This section describes a search among 12 crystals that contain silicon for a band gap of 3.973 eV (tolerance 0.200 eV). Candidates were calculated sequentially with AM05 in Quantum ESPRESSO 7.5.

Each candidate's formation energy is already known from earlier calculations, and the values are tabulated as follows.

\begin{tabular}{lrr}
\hline
candidate & structure & formation energy (eV/atom) \\
\hline
HfPdSi & half-Heusler & -0.779 \\
HfSi5N8 & F-43m & -1.005 \\
RuSi & rock salt & -0.004 \\
Zr2RuSi & P6\_3/mmc & -0.262 \\
RuSi & zinc blende & 0.394 \\
Si3N4 & I-43d & -1.059 \\
TiNbSi2Ge2 & F222 & -0.588 \\
Si3N4 & P6\_3/m & -1.149 \\
HfSiC2 & P6\_3mc & 0.005 \\
RuSi & NiAs type & -0.438 \\
ZrPdSi & half-Heusler & -0.816 \\
Si3N4 & Fd-3m & -1.075 \\
\hline
\end{tabular}

For crystals that contain silicon, earlier calculations indicate that the band gap is mostly smaller where the formation energy is higher. This relation informed the order in which candidates were examined. We began with RuSi (rock salt), obtaining a band gap of 0.000 eV. The value lies below the target. The next candidate, Si3N4 (P6_3/m), has a lower formation energy of -1.149 eV/atom and yields 4.162 eV. Its value matches the target of 3.973 eV within the tolerance, so this is the crystal being looked for.